The aim is to find the pressure at which the mean nearest-neighbour distance of Ba3Zr2Te3S4 (I4mm) comes to 2.7339 Å, within 0.0030 Å, using PET-OMAD-S calculations in UPET. Calculations can be carried out only at the following settings: 0, 2, 4 and 6 GPa.

Starting at 0 GPa, the result is 2.7560 Å. Physically, pressure usually brings the atoms closer together. The value so far being too high, the next run uses 4 GPa and produces 2.7076 Å. Next, a linear estimate through the last two runs gives about 1.8 GPa, so the run is made at 2 GPa, the nearest available. It gives 2.7323 Å. This meets the target of 2.7339 Å within the tolerance, and no further runs are needed after three runs.